Calculations with rev-vdW-DF2, carried out in VASP 6.6.1, are used to find the biaxial strain in the (0001) plane at which Ga2SeS (R3m) has a density of 4.525 g/cm³, to within 0.009 g/cm³. At settings other than -1, 0, +1 and +2 %, no runs could be done.

The search begins at 0 %, where the result is 4.455 g/cm³.

It is known that stretching a crystal usually lowers its density. With the current value too low, the search therefore moves to -1 %, where the result is 4.519 g/cm³. With this value the tolerance is met, and the search is complete.